Using MACE-MPA-0+D3(BJ) in MACE, we calculate the density of 11 crystals that contain chlorine one at a time until one comes to 3.165 g/cm³, within 0.100 g/cm³.

The table below gives the known mean atomic mass of each candidate.

| candidate | structure | mean atomic mass (u) |
|---|---|---|
| Mg2ZnCdCl8 | P-1 | 42.5 |
| BeBrCl | Pbam | 41.5 |
| NaAgCl2 | P4/mmm | 50.4 |
| BiSeCl | Pnma | 107.8 |
| CsPbCl3 | Pnma | 89.3 |
| RbZnCl3 | P6_3/mmc | 51.4 |
| AuCl | P4_2/ncm | 116.2 |
| BeCl2 | CdI2 type | 26.6 |
| Mg2ZnCl6 | C2/m | 36.3 |
| ZrHfBr6Cl2 | P1 | 82.0 |
| AgCl | P6_3/mmc | 71.7 |

The choice is guided by what earlier results show for crystals that contain chlorine, namely that a higher mean atomic mass mostly comes with a higher density.

For the first candidate, AuCl, the calculation gives 7.553 g/cm³.

That is too high, so next we take a crystal with a lower mean atomic mass: Mg2ZnCl6, whose mean atomic mass is 36.3 u. It gives 2.788 g/cm³.

The linear estimate from the last two results places the target near a mean atomic mass of 42.6 u. The closest remaining candidate is Mg2ZnCdCl8, at 42.5 u, which yields 3.156 g/cm³.

This is the crystal we were looking for, and the search ends here.